The task: find the biaxial strain in its plane at which TiMo3Se2S6 (single layer) has a mean nearest-neighbour distance of 2.458 Å, give or take 0.001 Å. Each trial is a PET-OMat-S calculation run in UPET. For this exercise, a calculation can be done at 0, +1, +2 and +3 %, but not in between or beyond these values.

As a starting point we take 0 %, which gives 2.436 Å.

So far the result is too low. Here it helps that stretching a crystal usually moves its atoms apart. Following that, we move to +2 %, which gives 2.450 Å.

Using a linear estimate through the last two points gives about +3.1 %. The nearest setting is +3 %, and there the value is 2.458 Å.

That is close enough to the target of 2.458 Å, and we can stop.